### Screening crystals of space group R3m for a target refractive index

Aim: find which of 13 crystals of space group R3m has a refractive index of 2.21, within 0.05. The refractive index is calculated with r2SCAN in the unnamed plane-wave code, one candidate at a time.

Earlier calculations give the minimum direct gap of each candidate. The table lists them.

| candidate | minimum direct gap (eV) |
|---|---|
| PbTiO3 | 2.73 |
| TiSiC2 | 1.65 |
| ScAlSb2O6 | 3.77 |
| YSc3GaN5 | 1.61 |
| KNaNb2O6 | 2.77 |
| HfSiC2 | 1.58 |
| ZnAlSbTe | 1.62 |
| Mg4CdSe2S3 | 2.70 |
| Al4GaAsP4 | 2.27 |
| AgCSN | 3.01 |
| Be4CdSe2S3 | 2.58 |
| Zn3Cd2SeS4 | 1.69 |
| AuCSN | 1.95 |

Earlier data on crystals of space group R3m: minimum direct gap and refractive index mostly move in opposite directions. So a larger minimum direct gap points to a lower refractive index. This guides the selection.

Run 1 is for PbTiO3. It gives 2.57. The result is too high. Next is a crystal with a larger minimum direct gap: AgCSN, with 3.01 eV. It gives 1.83. A linear estimate places the target near a minimum direct gap of 2.87 eV. The next candidate is KNaNb2O6 (2.77 eV), the closest of those remaining, with a result of 2.20. This crystal is the one sought. The search ends.